Selection of crystals of two elements by band gap

Calculations with B3PW91 in PySCF 2.15.1 are used to search 8 crystals of two elements for a band gap of 1.905 eV, within 0.050 eV. One candidate is calculated at a time. The crystal structures used here had previously been relaxed with PBE+D3(BJ).

For all candidates, the mean atomic mass is available in advance, as given in the following table.

| candidate | mean atomic mass (u) |
|---|---|
| SnSe2 (CdI2 type) | 92.22 |
| WS2 (P6_3/mmc) | 82.65 |
| InS (P-6m2) | 73.44 |
| InSe (P-6m2) | 96.90 |
| WSe2 (P6_3/mmc) | 113.93 |
| GeS2 (P4_2/nmc) | 45.58 |
| GeS2 (I-42d) | 45.58 |
| MoSe2 (P6_3/mmc) | 84.63 |

Earlier results for crystals of two elements show that those with a higher mean atomic mass mostly have a smaller band gap. This guides the choice of the next candidate. The first candidate is InSe, whose band gap comes out as 1.351 eV. To raise the result, the next crystal has a lower mean atomic mass: WS2, at 82.65 u. Its calculation gives 1.856 eV. This is the crystal in question, and no further candidates are examined.